## Matching a set band gap within crystals of space group P2_1/c that contain sulfur

Target: a band gap of 1.037 eV, give or take 0.080 eV. Candidates: 12 crystals of space group P2_1/c that contain sulfur. Method: rVV10 in the unnamed code, one crystal per run.

From earlier calculations, the mean nearest-neighbour distance of each candidate is already known:

```
candidate  mean nearest-neighbour distance (Å)
SiS2                                      2.15
H4CSN2                                    1.15
GeSnS3                                    2.34
Ge2SeS                                    2.52
H3C4S                                     1.21
HC5SIO                                    1.41
H2C3S2                                    1.32
H10C14SNO                                 1.18
H3C3S                                     1.25
PdSeS                                     2.32
H2C5S2N2                                  1.32
H2C4SN                                    1.27
```

Earlier results on crystals of space group P2_1/c that contain sulfur link the two properties. Where the mean nearest-neighbour distance is larger, the band gap is mostly smaller, and this guides which candidate to try. The first run, for H3C3S, gives 1.312 eV. Too high, so we go to a larger mean nearest-neighbour distance: H2C3S2 (1.32 Å), which gives 1.228 eV. Above target. Next is SiS2, with a larger mean nearest-neighbour distance of 2.15 Å. Result: 2.899 eV. That is further off, although the mean nearest-neighbour distance of SiS2 pointed the other way. So the mean nearest-neighbour distance is only a guide. The search continues. Since that is too high, we pick a crystal with a larger mean nearest-neighbour distance, namely Ge2SeS at 2.52 Å. It gives 1.081 eV. Ge2SeS gives 1.081 eV, which meets the target of 1.037 eV. That took four runs.